# Determination of the biaxial strain in the (10-10) plane at which Pt5Rh2Ru7 (P3m1) attains a target volume per atom

It was to be determined at which biaxial strain in the (10-10) plane the volume per atom of Pt5Rh2Ru7 (P3m1) comes to 14.01 Å³ within 0.02 Å³. Calculations were performed with VASP at the PBEsol level. The accessible settings are restricted to 0, +0.8, +1.6 and +2.4 %, and no runs are possible at any other value.

Initially, +0.8 % was used, and 14.13 Å³ was obtained.

So far the result is too high. It is known that stretching a crystal usually gives it more volume. Accordingly, 0 % is chosen as the next setting, and 14.00 Å³ is obtained.

The tolerance is met, and the search is concluded with two runs in total.